Finding the share of Ga replaced by Zn that gives GaN (wurtzite) a target maximum gap near the Fermi level

Aim: find the share of Ga replaced by Zn at which GaN (wurtzite) has a maximum gap near the Fermi level of 1.707 eV, within 0.030 eV, using PBE in VASP. Calculations can be done at 0, 5.56, 12.5 and 25 % and at no other settings.

First run at 5.56 %: 1.607 eV.

The result is too low. To find the direction, a second run is made at 25 %, which gives 1.177 eV.

The linear estimate from the last two runs is about 1.0 %, so the next run is at 0 %, the nearest setting: 1.712 eV.

This meets the target of 1.707 eV within tolerance, and no further runs are needed.